# Finding a wanted Debye temperature among crystals of three elements

This search asks which of 14 crystals of three elements has a Debye temperature of 424 K to within 20 K. Candidates are calculated one by one with PET-OMat-S, using UPET. Each candidate's mean atomic mass is available in advance, as listed below.

| candidate | structure | mean atomic mass (u) |
|---|---|---|
| Ga2PbH2 | P-3m1 | 70 |
| Ti4CN3 | Pm-3m | 31 |
| CaRu4Sb12 | Im-3 | 112 |
| NbMoSi | P-62m | 72 |
| AlCu2Pt | R-3m | 87 |
| CoNi4Si10 | C2/m | 38 |
| FeNiSi4 | R-3m | 38 |
| CoRuSi | half-Heusler | 63 |
| TiTaC | R3m | 80 |
| K2PtF4 | Fmmm | 50 |
| CaMgGe | half-Heusler | 46 |
| InBO3 | R-3c | 35 |
| Sn4Te3S5 | R3m | 85 |
| ScCoH2 | Pmmm | 26 |

In earlier results for crystals of three elements, a higher mean atomic mass usually came with a lower Debye temperature. The search makes use of this. For CaMgGe, the first candidate, the Debye temperature is 324 K. Too low, so we pick a lower mean atomic mass. For InBO3, with 35 u, we get 545 K. Since the value is too high, we move to CoNi4Si10, which has a higher mean atomic mass (38 u). The result is 433 K. The search ends here, since this crystal is the one sought.